At what biaxial strain in the (0001) plane does CsTaS3 (P6_3mc) get a strain normal to the plane of -0.09 %, within 0.02 %? Calculations with r2SCAN in VASP answer that. As for the grid, it covers -2, -1, +1 and +2 % and nothing in between, since no other settings could be run.

A first run at -2 % yields 0.22 %.
The value so far is too high. Since a crystal that is stretched in a plane usually gets thinner across it, the next setting to try is +1 %, which gave -0.09 %.
Close enough: the result is within tolerance, and two runs were needed in total.